We want to find the biaxial strain in the (100) plane that brings the minimum direct gap of ZrO2 (P4_2/nmc) to 5.58 eV, within 0.02 eV. The minimum direct gap is calculated with G0W0@PBE, using VASP. The calculations were performed on crystal structures previously relaxed with PBE. Only the settings -4.5, -3, -1.5 and 0 % can be used for the calculations.

Starting at 0 %, the calculation gives 5.63 eV.

The starting setting sat at the edge of what is available, and the value it produced is too high. That leaves only settings on one side. Running −3 % next gives 5.44 eV.

With the target between the results at −3 % and 0 %, the run at −1.5 % comes next and gives 5.57 eV.

With this result inside the tolerance, the search for 5.58 eV is complete after three runs.

By interpolation between the runs, the setting for exactly 5.58 eV is about −1.25 %.

The runs discussed so far are summarized below, in the sequence in which they were performed.

```
strain (%)  minimum direct gap (eV)
0                              5.63
−3                             5.44
−1.5                           5.57
```